Electron affinity of films that contain gallium and selection of a candidate

A crystal with an electron affinity of 4.654 eV, within a tolerance of 0.020 eV, is sought among 13 films that contain gallium. Calculations are performed one crystal at a time, with PBE in SIESTA. All structures were relaxed beforehand with PBEsol, and these geometries were kept for the present calculations. The table below lists the band gap of the candidates, as determined in earlier calculations.

| candidate | crystal structure | film | band gap (eV) |
|---|---|---|---|
| GaIn2P3(100) | I-4m2 | 6.1 Å | 0.4 |
| GaAlSb2(11-20) | R3m | 10.9 Å | 0.5 |
| GaIn4P5(100) | Imm2 | 8.2 Å | 1.3 |
| AlGa4N5(100) | I-4 | 3.5 Å | 1.1 |
| Ga2S3(010) | Cc | 6.4 Å | 2.1 |
| MgGaInO4(11-20) | R3m | 5.0 Å | 1.6 |
| Sc2AlGaN4(11-20) | P3m1 | 6.6 Å | 2.4 |
| GaInO3(0001) | R-3 | 4.7 Å | 1.4 |
| GaInSb2(11-20) | R3m | 4.5 Å | 1.1 |
| GaAs(10-10) | wurtzite | 13.9 Å | 1.0 |
| GaInAs2(11-20) | P3m1 | 4.1 Å | 1.8 |
| Sc3Ga2N5(001) | C2/m | 19.7 Å | 1.1 |
| Ga2O3(0001) | R-3c | 4.5 Å | 2.5 |

Among films that contain gallium, a larger band gap has mostly been found together with a smaller electron affinity in earlier results, and the search is guided accordingly.

A first calculation for GaInAs2(11-20) gave an electron affinity of 3.491 eV.

As the last result is too low, GaAlSb2(11-20), with a smaller band gap (0.5 eV), was calculated next and gave 3.975 eV.

To bring the value up, the next pick had a smaller band gap. It was GaIn2P3(100), whose band gap was 0.4 eV, and the result was 4.667 eV.

The result lies within the tolerance, and the crystal is taken as the one that was looked for.